Which of 14 crystals that contain lead comes to a band gap of 1.05 eV, give or take 0.10 eV? To find out, GLLB-SC calculations in GPAW are run for one candidate at a time. Atomic positions and cells were taken from a prior relaxation with PBEsol. For each candidate, the table gives the mean atomic mass, which is known in advance.

```
candidate                   mean atomic mass (u)
Sn2Pb4TeSe2S3 (Cm)                        120.66
TlPbI2Br (Pmmm)                           149.06
Cd2Pb2SeS3 (P3m1)                         101.80
HfAl2PbO6 (I-42m)                          53.56
Pb2SeS (P3m1)                             131.36
CdPbSe2 (R3m)                             119.39
HfTiPb2O6 (I4/m)                           73.68
CdPbS2O6 (Pm)                              47.97
PbClF (P4/nmm)                             87.22
Si2PbN4 (Pm)                               45.63
MgPbSe2 (R-3m)                             97.36
HfTiPb2O6 (Pmm2)                           73.68
Pb2TeS (R-3m)                             143.51
CsPbCl3 (cubic perovskite)                 89.29
```

For crystals that contain lead, earlier calculations indicate that where the mean atomic mass is higher, the band gap is mostly smaller. This trend steers the search.

The crystal CdPbSe2 comes first, and its band gap turns out to be 2.15 eV. As the result is too high, the search moves to a higher mean atomic mass and takes Pb2TeS (143.51 u), which comes out at 1.08 eV. The value is close enough to the target of 1.05 eV, so the search ends with this crystal.